Our aim is to tune the strain along [0001] under uniaxial stress until the transverse strain of TaCr3CN3 (P3m1) equals 0.18 % within 0.03 %, with every step computed using PET-MAD-S 1.6 in UPET. In answering it, we can draw only on calculations at -1.6, -0.8, +0.8 and +1.6 %, the settings at which runs are possible.

Starting at +0.8 %, we obtain -0.16 %.

The result up to this point is too low. It is known that a crystal that is stretched in one direction usually shrinks across it, so the setting has to be shifted accordingly, and with -0.8 % the calculation gives 0.16 %. Since this is within the tolerance, no further runs are needed, and the search ends after two runs.